A target in-plane stress of -4.43 GPa for SrEuTi2O6 (I-42m), within 0.40 GPa, is approached by varying the biaxial strain in the (001) plane, with each run computed using MACE-MPA-0 in MACE. The accessible settings were limited to -1.5, -0.75, +0.75 and +1.5 %, and no intermediate values were considered.

A value of -2.27 GPa results from the initial calculation at -0.75 %. The value obtained so far was too high. Since more stretching needs more tensile stress, the search was moved to -1.5 %, where -4.65 GPa was obtained. The tolerance is therefore satisfied, and the search was completed after two runs. Interpolation between the runs places a value of exactly -4.43 GPa at about -1.431 %.